### Reaching a chosen transverse strain in LiTaO3 (R3c) by adjusting the strain along [0001] under uniaxial stress

We determine the strain along [0001] under uniaxial stress at which the transverse strain of LiTaO3 (R3c) reaches -0.256 % within 0.050 %, using PBEsol calculations in VASP. Runs are available at -1.6, -0.8, +0.8 and +1.6 % and at no intermediate values.

We start at -1.6 % and obtain 0.487 %.
Because a crystal that is stretched in one direction usually shrinks across it, a result that is too high points to -0.8 % as the next setting. This run gives 0.242 %.
From a straight line through the two latest results, the target lies near +0.83 %. We use +0.8 %, the closest setting, and obtain -0.237 %.
Agreement with the target of -0.256 % is within the tolerance, which concludes the search after three runs.